The question here is which biaxial strain in the (001) plane gives ScNiSb (half-Heusler) a density of 6.586 g/cm³, within 0.010 g/cm³. We calculate the density with PBEsol, using VASP. We can only run the calculations at 0, +0.75, +1.5 and +2.25 %.

The first run, at 0 %, gives 6.809 g/cm³. So far the result is too high. We know that stretching a crystal usually lowers its density. This points to +1.5 %, which yields 6.665 g/cm³.

A linear estimate from the last two points puts the target at about +2.32 %. The closest setting available is +2.25 %, and it yields 6.593 g/cm³. The search stops here, with three runs in total, because this value matches 6.586 g/cm³ closely enough.